Aim: to find the biaxial strain in the (010) plane at which the volume per atom of HfTi3Si3Ge (Pm) reaches 15.57 Å³, within 0.03 Å³. Method: PET-OMAD-S calculations in UPET. Calculations can be carried out at the following settings only: 0, +1.2, +2.4 and +3.6 %.

An initial run at +2.4 % returns 15.81 Å³. At this stage the result is too high, and stretching a crystal usually gives it more volume. Setting +1.2 % is therefore run next. It gives 15.59 Å³. The result agrees with the target of 15.57 Å³ to within the tolerance, so the search is complete after two runs.